# Screening crystals that contain silicon for a target formation energy

Which of 14 crystals that contain silicon has a formation energy of -3.0510 eV/atom, within 0.1000 eV/atom? To answer this, the formation energy of one candidate after another is calculated with MACE-MPA-0 in MACE 0.3.16. The mean nearest-neighbour distance of each candidate is already known from earlier calculations and is listed in the table below.

```
candidate          mean nearest-neighbour distance (Å)
HfTaSiC (R3m)                                   2.3456
YCo4Si (P-6m2)                                  2.4542
ZrSiN2O (Cc)                                    1.7383
SrCaAl4Si4 (P2/m)                               2.6305
HfTa3Si4 (Pmma)                                 2.6078
HfSi3O8 (P3m1)                                  1.6452
MgSiAs2 (P3m1)                                  2.4121
TiTa6SiC4 (P-6m2)                               2.2925
HfV2SiC2 (P3m1)                                 2.1936
MgCdSi2As4 (I-4)                                2.4570
TaSiGe (I4mm)                                   2.7318
V6PtSi (Pm-3)                                   2.4075
SiGeO4 (P-42_1m)                                1.8001
ZrTiSi2O8 (I-4)                                 1.7360
```

Among crystals that contain silicon, a larger mean nearest-neighbour distance has mostly gone together with a higher formation energy in earlier results, and the search uses this as a guide.

We begin with YCo4Si, for which the calculation gives -0.3663 eV/atom.

The value is above the target. The next candidate therefore has a smaller mean nearest-neighbour distance: HfSi3O8, at 1.6452 Å, gives -3.0277 eV/atom.

This is the crystal the search was looking for, so no further candidates need to be checked.